Screening crystals that contain germanium for a target c-axis phonon-limited resistivity at 300 K

The search covers 13 crystals that contain germanium, with the goal of a c-axis phonon-limited resistivity at 300 K of 48 μΩ cm within 2 μΩ cm. One candidate at a time is calculated with PBEsol, run in the unnamed code.

Previous calculations supply the Fermi velocity of all candidates, as shown in the table below.

```
candidate         mean Fermi velocity (×10⁵ m/s)
NbRuGe (P-6m2)                             5.698
Sc2GeTe (R-3m)                             5.870
V2GeC (R3m)                                3.167
HfNbGe2 (P4/mmm)                           4.031
Ru2SiGe (P4/mmm)                           8.613
Pt2Ge (I4/mmm)                            10.369
TiTaGe2 (R-3m)                             4.086
RuMoGe (P-6m2)                             5.235
MoGe2 (I4/mmm)                             4.008
TiWGe2 (P4mm)                              4.872
WMoSiGe (P3m1)                             4.202
WMoGeC (P3m1)                              4.563
Cu3Ge (I4/mmm)                             8.470
```

Earlier results for crystals that contain germanium show that those with a higher Fermi velocity mostly have a lower c-axis phonon-limited resistivity at 300 K. This trend guides the choice of the next candidate. The search starts with TiTaGe2. Its calculated c-axis phonon-limited resistivity at 300 K is 56 μΩ cm. As the result exceeds the target, we turn to a crystal with a higher Fermi velocity, namely TiWGe2 (4.872 ×10⁵ m/s), which yields 48 μΩ cm. This crystal meets the requirement, and the search is complete after two runs.